The question: which of 11 crystals of space group P-43m has a Young's modulus of 90 GPa, within 9 GPa? We calculate the Young's modulus with AM05 in SIESTA 5.4.2, one candidate at a time. Here is the volume per atom for each candidate, taken from earlier calculations.

| candidate | volume per atom (Å³) |
|---|---|
| NbCu3S4 | 20.510 |
| AlB3P4 | 13.884 |
| GaIn3P4 | 24.441 |
| ZnCd3Se4 | 26.660 |
| In4Sb3P | 32.878 |
| Mg3ZnSe4 | 25.742 |
| Hg3PbS4 | 27.464 |
| Cu3AgBr4 | 24.367 |
| Na2Cd3Te4 | 33.651 |
| Zn3CdO4 | 12.750 |
| GaB3P4 | 13.721 |

For crystals of space group P-43m, earlier results suggest a simple rule: a larger volume per atom mostly means a lower Young's modulus. We follow it here.

The first candidate is Mg3ZnSe4, and its Young's modulus comes out as 49 GPa.

Too low, so we move to a smaller volume per atom and try NbCu3S4 (20.510 Å³), which gives 66 GPa.

The last two results, joined by a straight line, suggest a volume per atom of about 13.124 Å³. Nearest among the rest is Zn3CdO4 with 12.750 Å³, and it comes out at 91 GPa.

Zn3CdO4 meets the target with 91 GPa, after three runs in total.